Calculations with PBE in the unnamed plane-wave code are used to find which of 12 crystals that contain sodium has a formation energy of -2.31 eV/atom, within 0.10 eV/atom. They are made for one candidate at a time.

Earlier calculations give the volume per atom of every candidate. These values are collected in the following table.

| candidate | structure | volume per atom (Å³) |
|---|---|---|
| NaCa2Ta3O10 | P4/mmm | 14.5 |
| Na4MgTe2Cl2 | I4/mmm | 26.4 |
| NaCaAsO4 | Pnma | 14.8 |
| Na2LiTlTe3 | P4/mmm | 34.4 |
| Na2CdGe | F-43m | 22.2 |
| BaNaLaTeO6 | F-43m | 14.1 |
| Na6AgAuO4 | Cmmm | 18.6 |
| Na2TiMoO6 | P4/mmm | 11.7 |
| KNaGe7 | P3m1 | 22.4 |
| NaScZr2O6 | Amm2 | 14.3 |
| NaAu | Fd-3m | 20.6 |
| NaSb | Fd-3m | 28.3 |

Earlier results for crystals that contain sodium show that those with a larger volume per atom mostly have a higher formation energy. This guides the choice of the next candidate. We begin with Na4MgTe2Cl2 and obtain -1.19 eV/atom. To bring the value down, we move to a smaller volume per atom and take Na6AgAuO4, at 18.6 Å³. The calculation gives -1.06 eV/atom. Contrary to the rule of thumb, Na6AgAuO4 lies further from the target. Evidently the volume per atom is not the whole story, and we continue. To bring the value down, we move to a smaller volume per atom and take BaNaLaTeO6, at 14.1 Å³. The calculation gives -2.14 eV/atom. Since the value is too high, the next candidate is Na2TiMoO6, with a smaller volume per atom of 11.7 Å³. Its result is -2.25 eV/atom. This crystal satisfies the search, which ends here after four runs.